At which strain along [100] under uniaxial stress does the volume per atom of Ag2AuSn3 (Fmm2) reach 21.67 Å³, within 0.01 Å³? Calculations with PBE+D3(BJ) in CP2K answer the question. Calculations are available only at -3, -2, -1 and 0 %.

The first run, at 0 %, gives 21.75 Å³. So far the value is too high. It is known that stretching a crystal usually gives it more volume, and this points to −1 % as the next setting. The calculation there gives 21.67 Å³. The result is within the tolerance, and with that the search is complete after two runs.